The task is to find the strain along [1-100] under uniaxial stress that brings the volume per atom of ScSbTeSe2 (R3m) to 25.94 Å³ within 0.01 Å³. I use LDA in CP2K for each run. The settings available to me are 0, +0.75, +1.5 and +2.25 %, and nothing in between.

A first run at +1.5 % yields 25.86 Å³. +2.25 % is the next setting I try, because the value is too low and stretching a crystal usually gives it more volume. It yields 25.94 Å³. This satisfies the tolerance, so no further run is needed.